Here we search for the biaxial strain in the (001) plane that gives Pd2SiGe (Pmc2_1) an in-plane stress of -3.13 GPa, within 0.50 GPa, using PET-OMAD-S in UPET. Keep in mind that runs can be done at -3, -1.5, +1.5 and +3 % and nowhere in between.

We start at +1.5 % and get 2.54 GPa. The current value is too high. Since more stretching needs more tensile stress, we choose -3 %, and the result is -5.96 GPa. From the last two runs, a linear estimate puts the target at about -1.5 %. At -1.5 %, the nearest available setting, the result is -2.81 GPa. This is within the tolerance, so the search stops here.